The search covers 9 crystals of space group P3m1. The goal is a minimum direct gap within 0.1 eV of 2.9 eV, computed with r2SCAN in VASP for one candidate after another. The geometries come from a prior relaxation with PBEsol.

Known values of mean atomic mass for all candidates:

```
candidate,mean atomic mass (u)
Al2GaBP4,32
Al5InSb6,82
Al5InP6,36
CsTlSnF6,63
Al5InAs6,58
YAl3N4,28
Hf2Cd3SnO9,64
MgZn4O5,37
Cd2HgSeS2,95
```

Earlier results for crystals of space group P3m1 show that those with a higher mean atomic mass mostly have a smaller minimum direct gap. This guides the choice.

1. The search starts with Al5InP6, which yields 2.2 eV.
2. To raise the value, the next choice has a lower mean atomic mass: YAl3N4, with 28 u, giving 2.9 eV.

The result meets the target, so this crystal ends the search.